Our candidates are 13 crystals of space group P3m1. The goal is a band gap of 0.50 eV, within 0.07 eV. Each calculation uses PBE in PySCF 2.15.1 and covers one crystal. Before these calculations, the structures had been relaxed with PBEsol. Here is the mean atomic mass of each candidate. These values are already known.

| candidate | mean atomic mass (u) |
|---|---|
| ScAlGaN3 | 30.6 |
| LuYO3 | 62.4 |
| YScInN3 | 48.5 |
| ScInN2 | 46.9 |
| YAlInN3 | 45.5 |
| Al2SbP | 51.7 |
| Ga2Ag2Te2SeS | 90.2 |
| Si5Ge3 | 44.8 |
| WMoSi2C4 | 48.0 |
| AlIn2SbP2 | 73.4 |
| AuSbSe2 | 119.2 |
| AlGa3In2Sb6 | 99.7 |
| ScAlInN3 | 38.1 |

Earlier results give us a rule of thumb for crystals of space group P3m1. When the mean atomic mass is higher, the band gap is mostly smaller. This guides which candidate we try. First candidate: WMoSi2C4. Its band gap is 0.00 eV. That is too low. So next we pick a crystal with a lower mean atomic mass: ScAlInN3, at 38.1 u. It gives 1.70 eV. A straight line through the last two results puts the target at a mean atomic mass of about 45.1 u. Of the crystals left, Si5Ge3 comes nearest, at 44.8 u. It gives 0.51 eV. It meets the target within the tolerance. We have found our crystal.